### Screening crystals of space group Ibam for a target density

rev-vdW-DF2 calculations in Quantum ESPRESSO, one candidate at a time, are used to find which of 10 crystals of space group Ibam reaches a density of 2.165 g/cm³ within 0.100 g/cm³.

For guidance, the mean atomic mass of each candidate is listed:

| candidate | mean atomic mass (u) |
|---|---|
| BeBr2 | 56 |
| SnS2 | 61 |
| GeS2 | 46 |
| SiS2 | 31 |
| BeI2 | 88 |
| SiTe2 | 94 |
| SiSe2 | 62 |
| BeCl2 | 27 |
| GeTe | 100 |
| GeSe | 76 |

Earlier results show that crystals of space group Ibam with a higher mean atomic mass mostly have a higher density. The selection follows this trend.

First, SiSe2 is calculated: 3.715 g/cm³. Too high. A lower mean atomic mass is needed, so BeCl2 (mean atomic mass 27 u) is calculated, giving 2.024 g/cm³. Linear estimation suggests a mean atomic mass of about 30 u. Among those left, SiS2 (31 u) is closest, with a result of 2.101 g/cm³. With this result, the crystal matching 2.165 g/cm³ is found.